This search asks which strain along [0001] under uniaxial stress gives GaN (wurtzite) a volume per atom of 11.26 Å³, within 0.01 Å³. The calculations are done with Tersoff in LAMMPS 22 Jul 2025. Runs can be done at -2, -1, 0, +1 and +2 %, but not at any setting in between or beyond.

At 0 %, the first result is 11.38 Å³.

The current result is too high. Given that stretching a crystal usually gives it more volume, the setting -2 % is the sensible next step, and it yields 11.26 Å³.

This lies within the tolerance, and we stop here after two runs.